To find the strain along [100] under uniaxial stress that gives WMoN2 (Imm2) a density of 12.893 g/cm³ (within 0.007 g/cm³), I ran VASP 6.6.1 with PBEsol at several settings. The calculations can only be done at -1, -0.5, 0, +0.5 and +1 %, so those are the values to pick from.

I started at 0 %. That gave 12.928 g/cm³. So far the value is too high. Since stretching a crystal usually lowers its density, the next setting should be +1 %. It gives 12.861 g/cm³. A linear estimate from the last two runs puts the target near +0.52 %. I used +0.5 %, the closest setting available. The result was 12.894 g/cm³. This lies within the tolerance of the target. The search took three runs.